Determination of the biaxial strain in the (0001) plane that gives SnC (R3m) a prescribed strain normal to the plane

For SnC (R3m), the biaxial strain in the (0001) plane is sought at which the strain normal to the plane equals -0.58 %, within 0.06 %. Calculations with PET-MAD-S 1.6+D3(BJ), carried out in UPET, provide the answer. Calculations can be performed only at the following settings: -1.5, -0.75, +0.75 and +1.5 %.

At +0.75 %, the starting point, the result is -0.28 %.

At this stage the result is too high. It is known that a crystal that is stretched in a plane usually gets thinner across it, and the search therefore moves to +1.5 %, where the value is -0.56 %.

It agrees with the target of -0.58 % within the tolerance, which concludes the search.